**Searching crystals that contain indium for a crystal with the band gap I need**

Among 9 crystals that contain indium, I looked for one with a band gap of 0.90 eV (within 0.04 eV), calculating the candidates one after another with rev-vdW-DF2 in CP2K 2026.2. The table below lists the mean nearest-neighbour distance for each candidate, taken from earlier calculations.

```
candidate          mean nearest-neighbour distance (Å)
In5Sb2As3 (Cm)                                   2.718
AlGaIn2Te4 (P3m1)                                2.732
In2AsP (P-4m2)                                   2.613
Ga2InAsP2 (P3m1)                                 2.454
AlGa2In3N6 (Cm)                                  2.017
Al3GaInSb5 (Cm)                                  2.708
Al3InP3N (Pmm2)                                  2.259
YAl2Ga2InN6 (P1)                                 1.962
GaInO3 (R3m)                                     2.062
```

Among crystals that contain indium, earlier results indicate that a larger mean nearest-neighbour distance usually goes with a smaller band gap. That trend is used to guide the search.

Al3GaInSb5 was calculated first and gives a band gap of 0.41 eV. As the result lies below the target, the search continues with Ga2InAsP2, where the mean nearest-neighbour distance is smaller at 2.454 Å, and obtains 0.00 eV. The result for Ga2InAsP2 moved away from the target, against the rule of thumb, so the mean nearest-neighbour distance is evidently not all that matters. The search continues regardless. Being too low, this calls for a candidate with a mean nearest-neighbour distance that is smaller. YAl2Ga2InN6, at 1.962 Å, gives 1.76 eV. The last two results, joined by a straight line, suggest a mean nearest-neighbour distance of about 2.202 Å. That makes Al3InP3N the next choice, with 2.259 Å, and it returns 0.89 eV. This crystal fits the requirement, so no further candidates need to be checked.